We want the biaxial strain in the (010) plane at which MgAl2O4 (Imma) has a maximum zone-centre phonon frequency without LO shift of 747.4 cm⁻¹, within 2.0 cm⁻¹. The calculations for this are done with PBE in the unnamed code. For this question, the runs are limited to -1.2, 0, +1.2 and +2.4 %. Other settings cannot be computed here.

For a start, we try 0 %, which gives 735.0 cm⁻¹.

That is too low, and one run alone does not tell us which way to go, so we make a second run at +1.2 %. It gives 722.6 cm⁻¹.

The linear estimate from the last two runs is about −1.2 %. The closest setting we can use is −1.2 %, which gives 748.5 cm⁻¹.

We have hit the target of 747.4 cm⁻¹ closely enough, so no more runs are needed. In total the search took three runs.